This search looked for the pressure that brought the maximum zone-centre phonon frequency without LO shift of MgBe2N2 (P-3m1) to 802.33 cm⁻¹, within 1.00 cm⁻¹, using PBEsol calculations in VASP. Runs were possible only at 0, 1.5, 3 and 4.5 GPa.

A first run was made at 0 GPa, giving 795.47 cm⁻¹. The value from the first run, made at the edge of the available settings, was too low. This left settings on one side only. 3 GPa came next and gave 805.28 cm⁻¹. A straight line through the last two runs reached the target at about 2.1 GPa. The nearest available setting was 1.5 GPa, which gave 800.41 cm⁻¹. The search closed with no setting inside the tolerance. The results for 1.5 GPa and 3 GPa, two neighbouring settings, lay on either side of 802.33 cm⁻¹. Of these, 1.5 GPa was closer, giving 800.41 cm⁻¹. A linear estimate put the target at roughly 2.1 GPa.